Here is how I looked for the strain along [111] under uniaxial stress that brings the mean nearest-neighbour distance of LuBi (rock salt) to 3.0723 Å, within 0.0004 Å. All runs used PBEsol in VASP. Keep in mind that the calculations can only be done at -0.8, 0, +0.8 and +1.6 %.

At +0.8 %, the first result was 3.0690 Å.

With the current value too low, and given that stretching a crystal usually moves its atoms apart, the sensible next step was +1.6 %. It produced 3.0721 Å.

This lands close enough to the target of 3.0723 Å, and the search ended after two runs.